A target substitution energy among chlorine-doped crystals

Target: a substitution energy of 3.922 eV, within 0.200 eV. Candidates: 12 chlorine-doped crystals. Each is calculated in turn with PBEsol, using VASP.

The distance to the site's neighbours of each candidate is known from earlier calculations and listed below.

| candidate | crystal structure | defect | mean distance to neighbours (Å) |
|---|---|---|---|
| Hf3AlN | Cmcm | Cl-doped, cell of 30 atoms | 2.42 |
| TiN | rock salt | Cl-doped, cell of 32 atoms | 2.37 |
| ZnCd3TeSe3 | P3m1 | Cl-doped, cell of 32 atoms | 2.72 |
| GeO2 | P4_2/mnm | Cl-doped, cell of 24 atoms | 2.28 |
| Ca3PbO | Pm-3m | Cl-doped, cell of 35 atoms | 2.65 |
| Mg2Zn2SeS3 | P3m1 | Cl-doped, +1.6% biaxial strain in the (0001) plane, cell of 32 atoms | 2.58 |
| InSb3Te6 | – | Cl-doped, sheet, cell of 20 atoms | 2.90 |
| HfWN2 | P-6m2 | Cl-doped, cell of 36 atoms | 2.49 |
| SrBi2O6 | P-31m | Cl-doped, cell of 27 atoms | 2.70 |
| LiFeP | P4/nmm | Cl-doped, cell of 24 atoms | 2.16 |
| Ta4NbC5 | R-3m | Cl-doped, cell of 40 atoms | 2.50 |
| Ga3InCd2O8 | R-3m | Cl-doped, cell of 28 atoms | 2.53 |

Guide: among chlorine-doped crystals, earlier results link a larger distance to the site's neighbours with a lower substitution energy in most cases.

For Cl-doped Hf3AlN, the first candidate, the substitution energy is 3.310 eV. Too low, so next a crystal with a smaller distance to the site's neighbours: Cl-doped TiN, at 2.37 Å. It gives 4.031 eV. That is the crystal we were looking for, found after two runs.